Searching over the share of Al replaced by Ga for a target band gap in Al3InO6 (R3)

Using VASP with PBE+D3(BJ), we search for the share of Al replaced by Ga at which the band gap of Al3InO6 (R3) equals 2.412 eV within 0.080 eV. Each crystal structure was first relaxed with PBE, and the calculations were then performed on the relaxed structures. Calculations are possible at 0, 33.3, 66.7 and 100 %, but not at any setting in between.

The first run, at 0 %, gives 3.510 eV. At the extreme setting the value is too high. With no setting further out to try, the search has to continue on the opposite side, and 33.3 % is the next candidate. Its result is 2.898 eV.

From a straight line through the two most recent points, the target lies near 60 %. At 66.7 %, the nearest available setting, the result is 2.390 eV. This is within the tolerance, so the search stops here.